# Solution: choosing the biaxial strain in the (001) plane that gives AlN (rock salt) its wanted minimum direct gap

For AlN (rock salt), find the biaxial strain in the (001) plane at which the minimum direct gap comes to 5.54 eV within 0.01 eV. Each run is a calculation with PBEsol in Elk. The crystal structures were relaxed beforehand with another method, r2SCAN. Runs can be done only at -0.5, 0, +0.5 and +1 %.

A first calculation at 0 % yields 5.77 eV.
Since the value is too high and a single run gives no direction, a second run follows at -0.5 %, with 5.82 eV.
The value moved away from the target. Going the other way, to +1 %, gives 5.54 eV.
This is within the tolerance, so the search ends here.